# The density of Ga5In2As7 (R3m) as a function of biaxial strain in the (0001) plane

At which biaxial strain in the (0001) plane the density of Ga5In2As7 (R3m) reaches 5.28 g/cm³, within 0.01 g/cm³, is determined below by a series of GFN1-xTB calculations in tblite. The available runs are restricted to the settings -1, 0, +1 and +2 %.

Starting at 0 %, the calculation returns 5.35 g/cm³.

It is known that stretching a crystal usually lowers its density. With the present value too high, the appropriate next setting is +2 %, and it gives 5.22 g/cm³.

A linear estimate from the last two runs places the target near +1.1 %. The closest setting available, +1 %, yields 5.28 g/cm³.

The result agrees with the target of 5.28 g/cm³ within the tolerance, so no further run is needed.